A crystal with the wanted effective electron mass among crystals of four elements

Which of these 9 crystals of four elements has an effective electron mass of 0.691 mₑ, within 0.020 mₑ? I calculated the effective electron mass one candidate at a time with PBEsol in VASP 6.6.1. We already have the band gap for all candidates from earlier calculations:

| candidate | structure | band gap (eV) |
|---|---|---|
| LiTa2CuO6 | R32 | 0.9 |
| Ba2BiPO6 | Fm-3m | 2.7 |
| MgZn2Hg2Te5 | I-4m2 | 0.3 |
| Al3B3PN5 | Cm | 1.0 |
| Li2TaNbO6 | C2/c | 3.8 |
| LaTa3Pb3O12 | R3m | 2.9 |
| Sc2AlInN4 | Cm | 1.2 |
| K2ZnS2O6 | R-3m | 4.0 |
| Zn3CdSe3S | R3m | 1.1 |

Earlier results for crystals of four elements show that those with a larger band gap mostly have a larger effective electron mass as well. That guides which candidate to try.

Starting with Zn3CdSe3S, the calculated effective electron mass is 0.097 mₑ. That's too low, so next is a crystal with a larger band gap: LaTa3Pb3O12, at 2.9 eV. It gives 0.703 mₑ. That matches the target of 0.691 mₑ, and the search is done after two runs.